Finding the biaxial strain in the (0001) plane that gives MoTeS (P3m1) a wanted density

The task is to find the biaxial strain in the (0001) plane at which the density of MoTeS (P3m1) reaches 6.565 g/cm³, within 0.010 g/cm³. We answer it with rev-vdW-DF2 calculations in Quantum ESPRESSO. Here the available settings are 0, +0.5, +1 and +1.5 %, and results exist for no others.

A first calculation at +1 % yields 6.483 g/cm³. As the value we have is too low, we use the fact that stretching a crystal usually lowers its density to decide where to go next. This points to 0 %, for which the calculation gives 6.583 g/cm³.

Because the target is enclosed by the runs at 0 % and +1 %, we try +0.5 % between them and find 6.532 g/cm³. The search therefore stops without success. The results for 0 % and +0.5 %, two neighbouring settings, enclose 6.565 g/cm³, but neither is within the tolerance. We report 0 % as the closest, with 6.583 g/cm³, and note that a straight line between the two results reaches the target at about +0.18 %.